Let's find, for CoRu7 (P4/mmm), the strain along [001] under uniaxial stress at which the density is 12.29 g/cm³, allowing 0.01 g/cm³ either way. The calculations are done with PBEsol in the unnamed code. The runs available to us cover -0.8, 0, +0.8 and +1.6 %, and nothing in between.

We start at +0.8 % and get 12.21 g/cm³. We are too low at this point. The physics helps here: stretching a crystal usually lowers its density. So we move to 0 %, and that gives 12.25 g/cm³.

Drawing a straight line through these two points, the target falls at roughly -0.80 %. We go to -0.8 %, the closest setting we can use, and get 12.28 g/cm³. Close enough to 12.29 g/cm³, and the search ends after three runs.

Putting it all together, this table has each run in sequence, first to last.

```
strain (%),density (g/cm³)
0.8,12.21
0,12.25
-0.8,12.28
```